We look for the pressure that brings the lattice parameter a of Ta2Al3C4 (P6_3/mmc) to 3.264 Å, within 0.002 Å, calculating each setting with PBEsol in VASP 6.6.1. We can only run the calculations at 0, 2.5, 5, 7.5 and 10 GPa.

Run one is at 0 GPa. It gives 3.275 Å.

The current value is too high. From physics, pressure usually shortens the lattice parameters. That points us to 2.5 GPa, and the run gives 3.265 Å. This meets the target of 3.264 Å within the tolerance. The search is complete.